Find the biaxial strain in the (010) plane that brings the minimum optical phonon frequency of TiSi (Cmmm) to 126 cm⁻¹ within 1 cm⁻¹. Calculations use PBE in CP2K. The runs are restricted to -1, -0.5, 0, +0.5 and +1 %, and no other settings are available.

The first run, at 0 %, gives 117 cm⁻¹. This is too low, and one run does not show which way to go, so a second run is made at +0.5 %. It gives 121 cm⁻¹.

A straight line through the last two runs reaches the target at about +1.12 %. The nearest available setting is +1 %, which gives 126 cm⁻¹. This falls within the tolerance, which ends the search.